### Biaxial strain in the (100) plane required for a chosen density in CoNiAu2Sn4 (P2/m)

The aim is to find the biaxial strain in the (100) plane at which CoNiAu2Sn4 (P2/m) has a density of 10.4 g/cm³ to within 0.1 g/cm³, using PBEsol in CP2K 2026.2. The settings open to us are limited to 0, +1, +2 and +3 %.

A first calculation at +1 % yields 10.2 g/cm³.

The value so far is too low. Since stretching a crystal usually lowers its density, the next run uses 0 %, which gives 10.4 g/cm³.

This is close enough to 10.4 g/cm³, and the search ends after two runs.